For InAs (zinc blende), we want the biaxial strain in the (001) plane that gives a density of 5.670 g/cm³ within 0.010 g/cm³. Calculations with r2SCAN+D4 in VASP settle this. We can run the calculations at -2, -1, 0, +1 and +2 %, and at no other settings.

Our first run is at 0 %. It yields 5.588 g/cm³. The current result is too low. We know that stretching a crystal usually lowers its density, so we move to −1 %, and the value there is 5.639 g/cm³. A linear estimate from the last two runs puts the target near −1.6 %. We run at −2 %, the closest setting available, and get 5.694 g/cm³. No setting meets the target of 5.670 g/cm³. The neighbouring settings −2 % and −1 % give results on either side of it, but neither falls within the tolerance. The closer one is −2 %, with 5.694 g/cm³. A straight line between the two results reaches the target at about −1.6 %.